# ZrTiSi4 (F222): determination of the biaxial strain in the (001) plane required for a specified density

This memo sets out a search for the biaxial strain in the (001) plane giving ZrTiSi4 (F222) a density of 4.50 g/cm³ within 0.01 g/cm³, using PBE calculations in Quantum ESPRESSO 7.5. Calculations can only be run at the following settings: 0, +0.8, +1.6 and +2.4 %.

The initial run was made at +0.8 % and gave 4.44 g/cm³.

Because stretching a crystal usually lowers its density, a value that is too low points towards 0 %. That setting is run next and yields 4.50 g/cm³.

This meets the target of 4.50 g/cm³ within tolerance. The search is complete after two runs.